For BaSrAu10 (P6/mmm), we look for the strain along [0001] under uniaxial stress that gives a volume per atom of 21.95 Å³ (within 0.01 Å³). Calculations with PET-MAD-S 1.6 in UPET will tell us. Our choice is limited to -1.6, -0.8, 0, +0.8 and +1.6 %. Any other setting is outside what we can compute.

We start at +1.6 %. The result is 21.98 Å³.
Physics tells us that stretching a crystal usually gives it more volume. The value is too high, so we step to +0.8 %. The result is 21.95 Å³.
The result lies within the tolerance. The search is over after two runs.